## Screening films that contain indium by work function

The question here is which of 16 films that contain indium has a work function of 4.761 eV, within 0.060 eV. We calculate the work function for one candidate at a time, using PBEsol in Quantum ESPRESSO 7.5.

Earlier calculations provide the mean nearest-neighbour distance of every candidate, as summarized in the following table.

```
candidate          crystal structure                     film  mean nearest-neighbour distance (Å)
Hf2Ti9In(0001)                     –   7 Å, Hf at the surface                                2.835
InN(110)                           –   8 Å, In at the surface                                2.260
ScAl2In3N6(010)                 C2/m                   14.1 Å                                2.086
In2Ni(100)                    I4/mcm                    9.5 Å                                2.605
Al4In2Cu3(110)                     –  12 Å, In at the surface                                2.483
LaIn3(111)                Cu3Au type                    8.1 Å                                3.202
InHg2(100)                    I4/mmm                    3.7 Å                                3.131
SrAl2InSb(11-20)                P3m1                    9.0 Å                                2.872
In2Hg(100)                    I4/mmm                    5.1 Å                                3.123
In3NiPd(11-20)                  P3m1                    4.4 Å                                2.673
In2SbP(11-20)                   R-3m                    5.9 Å                                2.713
ScInCu2(110)                 Heusler                    6.7 Å                                2.703
Sc2AlIn3P2N4(010)                  –   10 Å, P at the surface                                2.138
In2AsP(11-20)                   R-3m                    9.8 Å                                2.687
InPd(110)                  CsCl type                   11.5 Å                                2.753
LaInPt(10-10)                  P-62m                   13.2 Å                                2.874
```

In films that contain indium, as earlier results show, the work function mostly decreases as the mean nearest-neighbour distance becomes larger. This served as our guide in the search. The search begins with LaInPt(10-10). Its work function is 2.933 eV. The result is below the target. We therefore pick Sc2AlIn3P2N4(010), whose mean nearest-neighbour distance is smaller at 2.138 Å, and obtain 4.685 eV. A linear estimate from the last two results gives a mean nearest-neighbour distance of about 2.106 Å. The closest remaining candidate is ScAl2In3N6(010), at 2.086 Å. It gives 4.759 eV. This is the crystal we were looking for, so the search ends here.